**Finding the biaxial strain in the (10-10) plane that gives Co4NiSi10 (R-3m) a chosen mean nearest-neighbour distance**

Goal: a mean nearest-neighbour distance of 2.295 Å for Co4NiSi10 (R-3m), within 0.001 Å, by choosing the biaxial strain in the (10-10) plane. Method: PET-OMAD-S, run in UPET 0.3.1. Runs are available only at 0, +0.8, +1.6 and +2.4 %.

At 0 %, the first run yields 2.285 Å. So far the value is too low. We know that stretching a crystal usually moves its atoms apart. The search therefore moves to +0.8 %. The result is 2.290 Å.

Fitting a straight line to the last two runs gives about +1.60 %. So the next run is at +1.6 %. It gives 2.295 Å. This falls within the tolerance. No further runs are needed.